### Choosing among crystals that contain scandium by maximum zone-centre phonon frequency without LO shift

We have 11 crystals that contain scandium. We look for one with a maximum zone-centre phonon frequency without LO shift of 265.96 cm⁻¹, within 20.00 cm⁻¹. Each candidate is calculated separately with LDA, using the unnamed plane-wave code. We already know the bulk modulus of every candidate from earlier calculations. The values are as follows.

\begin{tabular}{lrr}
\hline
candidate & structure & bulk modulus (GPa) \\
\hline
YSc2In2N5 & Imm2 & 199 \\
ScInN2 & P3m1 & 88 \\
Sc2CoSn & P4/mmm & 99 \\
ScAl2BiO6 & P4/mmm & 223 \\
ScAlO3 & P6\_3/mmc & 220 \\
ScAlGa2O6 & R3 & 228 \\
ScAlGa2Se6 & R3 & 79 \\
ScAlO3 & R-3 & 223 \\
Sc2SeO2 & I-4m2 & 132 \\
Sc4C3 & R-3m & 130 \\
Sc2AlCo & P4/mmm & 104 \\
\hline
\end{tabular}

Among crystals that contain scandium, a higher bulk modulus mostly goes with a higher maximum zone-centre phonon frequency without LO shift. This is known from earlier results, and it guides our choice. For YSc2In2N5, the first candidate, we get 607.32 cm⁻¹. The value exceeds the target. Next is Sc2CoSn, with a lower bulk modulus, namely 99 GPa. The calculation gives 254.66 cm⁻¹. This is the crystal sought. We found it after two runs.